To identify which of 11 crystals of space group P3m1 has a minimum direct gap of 5.919 eV within 0.100 eV, we compute the minimum direct gap of individual candidates sequentially with HSE06 in Quantum ESPRESSO. The crystal structures were relaxed beforehand with PBEsol. Known values of mean atomic mass for the candidates are given below.

\begin{tabular}{lr}
\hline
candidate & mean atomic mass (u) \\
\hline
LaYO3 & 55.16 \\
RbLiS2 & 39.13 \\
ScAlN2 & 24.99 \\
LuAlO3 & 49.99 \\
Sr2PH & 51.81 \\
KLiS2 & 27.54 \\
LuYO3 & 62.37 \\
LiAg2BrCl2 & 62.25 \\
LuScO3 & 53.58 \\
NaLiS2 & 23.51 \\
TiSi2C3 & 23.34 \\
\hline
\end{tabular}

Among crystals of space group P3m1, previous calculations indicate that a higher mean atomic mass generally accompanies a larger minimum direct gap, and the selection is made accordingly. The first candidate is LuYO3, with a calculated minimum direct gap of 6.098 eV. With the result too high, LaYO3 is selected for its lower mean atomic mass (55.16 u). Its calculated value is 5.940 eV. This identifies the crystal sought, and no further candidates need to be examined.